### Mean nearest-neighbour distance of TaW7 (C2/m) as a function of biaxial strain in the (001) plane

At which biaxial strain in the (001) plane does the mean nearest-neighbour distance of TaW7 (C2/m) reach 2.692 Å, within 0.002 Å? Calculations with PET-MAD-S 1.6 in UPET answer this. Values are available at -2.25, -1.5, -0.75 and 0 %. Other settings have no entries.

We start at −0.75 %. This gives 2.726 Å.

So far the result is too high. We know that stretching a crystal usually moves its atoms apart. This points to −1.5 %, which gives 2.709 Å.

A straight line through the last two runs reaches the target at about −2.25 %. The nearest available setting is −2.25 %. It gives 2.692 Å.

This is within the tolerance. The search ends here.